## GaAlAs2 (P-4m2): finding the strain along [001] under uniaxial stress that gives the wanted mean nearest-neighbour distance

We calculate the mean nearest-neighbour distance of GaAlAs2 (P-4m2) with PBEsol in GPAW 26.7.0 at several values of the strain along [001] under uniaxial stress, and stop when it reaches 2.4512 Å within 0.0005 Å. At present the workflow accepts just the settings -3.6, -2.4, -1.2 and 0 %.

We begin with a run at 0 %, which gives 2.4607 Å. The result so far is too high. Since stretching a crystal usually moves its atoms apart, the search moves to -2.4 %, which gives 2.4541 Å. By a linear estimate, the target lies at about -3.5 %. The run at -3.6 %, the nearest available setting, gives 2.4514 Å. This is within the tolerance, so the search ends.